The task is to pick, from 12 crystals of two elements, a crystal whose minimum direct gap is 4.468 eV, give or take 0.100 eV. Each candidate is calculated in turn with evGW0@r2SCAN, using VASP 6.6.1. Before these calculations, the crystal structures had been relaxed with r2SCAN+rVV10. To guide the search, we can use the mean atomic mass, which is known for all candidates. Here it is:

```
candidate  structure  mean atomic mass (u)
Se2C          Pna2_1                 56.65
Se2C            Pa-3                 56.65
Se2C            Pnma                 56.65
Se2C          rutile                 56.65
WS2         P6_3/mmc                 82.65
WSe2        P6_3/mmc                113.93
PbO           P4/nmm                111.60
Te2C            Pbcn                 89.07
WTe2        P6_3/mmc                146.35
GeC         P6_3/mmc                 42.32
CO2           rutile                 14.67
Te2C            Pa-3                 89.07
```

Among crystals of two elements, a higher mean atomic mass mostly goes together with a smaller minimum direct gap, as earlier results show. This gives us a useful hint for choosing the next candidate.

First we take PbO, for which the minimum direct gap is 2.677 eV.

Too low, so next comes Te2C (Pbcn) with a lower mean atomic mass of 89.07 u, giving 2.056 eV.

The result for Te2C (Pbcn) does not follow the rule of thumb and moves away from the target. So we should not rely on the mean atomic mass alone. The search continues. Since the value is too low, a crystal with a lower mean atomic mass is chosen next. This is Se2C (Pna2_1), with 56.65 u, and it gives 4.530 eV.

This matches the target of 4.468 eV, so this crystal is the one we were looking for. The search took three runs.